To pin down the biaxial strain in the (110) plane at which Ba2SnPbO6 (Fm-3m) had a strain normal to the plane of −1.083 %, within 0.100 %, a series of PBEsol runs was made in GPAW. Only a fixed set of settings was available for the simulations: -1.6, -0.8, +0.8 and +1.6 %.

The initial run was made at −1.6 % and gave 1.106 %. The value so far was too high. Since a crystal that is stretched in a plane usually gets thinner across it, the next run used −0.8 %, which gave 0.543 %. A straight line through the last two runs reached the target at about +1.51 %. The nearest available setting was +1.6 %, which gave −1.041 %. That settled it. The result lay within the tolerance, and three runs had been enough.